For ScAlGaInO6 (R3), the biaxial strain in the (0001) plane is sought at which the minimum direct gap equals 3.36 eV within 0.02 eV. The search uses rev-vdW-DF2 as implemented in CP2K 2026.2. The crystal structures were relaxed beforehand with PBE, a different method from the one used for the values here. Runs may be carried out at -3, -1.5, 0, +1.5 and +3 %, and at no other settings.

Run one is made at 0 % and gives 3.16 eV. Since the result falls short of the target and one run alone cannot indicate the direction, a second run at −3 % is made. This gives 3.39 eV. The runs at −3 % and 0 % now bracket the target. A run at the intermediate setting −1.5 % gives 3.30 eV. Linear interpolation between the results for −3 % and −1.5 % reaches the target of 3.36 eV at about −2.5 %, which is not an available setting. Neither neighbour lies within tolerance, and the nearer result is that of −3 %, at 3.39 eV.